Goal of this search: a density of 2.2 g/cm³ for Si (C2/m), with a tolerance of 0.1 g/cm³. The setting varied is share of Si replaced by C. Calculations use PET-OMAD-S in UPET. We may pick from 0, 12.5, 50, 75 and 100 %. No other setting can be run.

The search begins at 50 %, with a result of 3.0 g/cm³. The result is too high. One run says nothing about direction. So 100 % is tried. The result is 3.4 g/cm³. The result moved away from the target. Next is 12.5 %, on the other side. It gives 2.5 g/cm³. Right direction, too short a step. We go on to 0 % and get 2.2 g/cm³. The result matches 2.2 g/cm³ within the tolerance. We stop here.